Searching crystals that contain nitrogen for one with a wanted Fermi velocity

You wanted to know which of the 14 crystals that contain nitrogen has a Fermi velocity of 6.3 ×10⁵ m/s, within 0.2 ×10⁵ m/s. Since the Fermi velocity has to be calculated for one candidate at a time, I ran them one after another with LDA in Quantum ESPRESSO. For each candidate, the mean nearest-neighbour distance is known from earlier calculations. Here they are:

| candidate | mean nearest-neighbour distance (Å) |
|---|---|
| ZrHfN2 (R-3m) | 2.2342 |
| NbN (wurtzite) | 1.9620 |
| ZrMoN2 (P4/mmm) | 2.1946 |
| ZrNbN2 (P3m1) | 2.0227 |
| TaMoN2 (P-3m1) | 2.1711 |
| V2CN (P4/mmm) | 2.0315 |
| TaN (zinc blende) | 2.0235 |
| ZnGeN2 (P-6m2) | 1.8484 |
| RuWN2 (Pmm2) | 2.0955 |
| Cu2IN (I-4m2) | 2.0030 |
| ZrTiN2 (R-3m) | 2.1544 |
| HfMoN (P3m1) | 2.1298 |
| HfNbCN (R3m) | 2.2163 |
| TiVCN (R3m) | 2.0551 |

For crystals that contain nitrogen, earlier results show the mean nearest-neighbour distance and Fermi velocity mostly rise together: where the mean nearest-neighbour distance is larger, the Fermi velocity is mostly higher as well. That guided the choice.

I started with ZnGeN2, whose Fermi velocity came out at 3.8 ×10⁵ m/s. This was too low, which called for a larger mean nearest-neighbour distance. I chose Cu2IN at 2.0030 Å, and the result was 3.6 ×10⁵ m/s. Against expectation, the value for Cu2IN drifted away from the target, a sign that the mean nearest-neighbour distance is not all that matters. I went on searching. Since the result was below the target, I moved to TaMoN2, with a larger mean nearest-neighbour distance of 2.1711 Å, and got 6.3 ×10⁵ m/s. That makes this crystal the one being looked for, and the search stops here.